Which of 10 chromium-doped crystals has a substitution energy of -0.58 eV, within 0.10 eV? We calculate the substitution energy with PBE in VASP, one candidate at a time.

The following table gives, for every candidate, the distance to the site's neighbours known from earlier calculations.

```
candidate	crystal structure	defect	mean distance to neighbours (Å)
Sc2MnSe4	I4_1/amd	Cr-doped, cell of 28 atoms	2.52
BaAl9Fe2	P6/mmm	Cr-doped, cell of 24 atoms	2.53
K2NiF4	I4/mmm	Cr-doped, cell of 28 atoms	1.97
In2FeS4	spinel	Cr-doped, cell of 28 atoms	2.39
Ti2RuRe	Heusler	Cr-doped, cell of 32 atoms	2.72
Nb3B2	P4/mbm	Cr-doped, cell of 30 atoms	2.42
Mo5Si3	P6_3/mcm	Cr-doped, cell of 32 atoms	2.92
Mn2BiSbO6	R3	Cr-doped, cell of 30 atoms	2.01
SrFeCO2	P4/mmm	Cr-doped, cell of 30 atoms	1.92
TaSiC2	P6_3mc	Cr-doped, cell of 32 atoms	2.01
```

Among chromium-doped crystals, a larger distance to the site's neighbours mostly goes with a higher substitution energy, as earlier results show. The search uses this relation to choose its candidates.

We take Cr-doped Mo5Si3 first and obtain a substitution energy of 0.50 eV. We are above the target and move to Cr-doped BaAl9Fe2, whose distance to the site's neighbours of 2.53 Å is smaller. This gives 1.52 eV. Here Cr-doped BaAl9Fe2 departs from the expected trend and moves away from the target, so more than the distance to the site's neighbours matters. The search continues. Since the result exceeds the target, the next candidate has a smaller distance to the site's neighbours. We take Cr-doped SrFeCO2 (1.92 Å) and find -1.40 eV. The value lies below the target. We therefore choose Cr-doped Mn2BiSbO6, with a larger distance to the site's neighbours of 2.01 Å, and obtain -0.54 eV. With this crystal the search reaches its goal. It takes four runs in all.